## Tuning the volume per atom of TaNb3Bi2As2 (Cm) through the biaxial strain in the (010) plane

Which biaxial strain in the (010) plane brings the volume per atom of TaNb3Bi2As2 (Cm) to 19.1 Å³, give or take 0.1 Å³? Runs with PBEsol in VASP 6.6.1 settle it. The available runs cover -4.5, -3, -1.5 and 0 % and nothing in between.

A first run at 0 % returns 19.7 Å³. So far the result is too high, and stretching a crystal usually gives it more volume. That points the search toward −1.5 %, where the value becomes 19.4 Å³. Drawing a straight line through the last two points puts the target near −3.0 %. The closest setting we can use is −3 %, and it yields 19.1 Å³. With the target reached within the tolerance, no further runs are needed. In total the search took three runs.